# Setting the mean nearest-neighbour distance of MoN (WC type) by adjusting the share of Mo replaced by Ta

We want the share of Mo replaced by Ta at which MoN (WC type) has a mean nearest-neighbour distance of 2.196 Å, give or take 0.002 Å, and find it with PBE in SIESTA. Any answer must be taken from the settings that can actually be run, which are 0, 33.3, 66.7 and 100 %.

At 0 %, the first value obtained is 2.190 Å. The first setting tried sits at the edge of the range, and the result was too low. Only settings on one side are left to try. 66.7 % comes next and yields 2.214 Å. With the target bracketed by the runs at 0 % and 66.7 %, a run at 33.3 % in between follows. It gives 2.201 Å. The search ends without a match. 0 % and 33.3 % are adjacent settings whose results bracket 2.196 Å, yet both fall outside the tolerance. 33.3 % comes closest, giving 2.201 Å. Interpolating linearly between them puts the target at roughly 18 %.

For reference, all runs are set out here in chronological order.

| share replaced (%) | mean nearest-neighbour distance (Å) |
|---|---|
| 0 | 2.190 |
| 66.7 | 2.214 |
| 33.3 | 2.201 |